Question: at which pressure does the volume per atom of InAlSb2 (P-4m2) reach 30.6 Å³, within 0.2 Å³? Answered with LDA calculations in GPAW. Only the settings 0, 2, 4 and 8 GPa are open for runs.

Starting at 2 GPa, the result is 29.5 Å³. The last result is too low, and pressure lowers the volume per atom. The next run therefore uses 0 GPa and gives 30.6 Å³. That lies close enough to the target of 30.6 Å³, and the search stops here after two runs.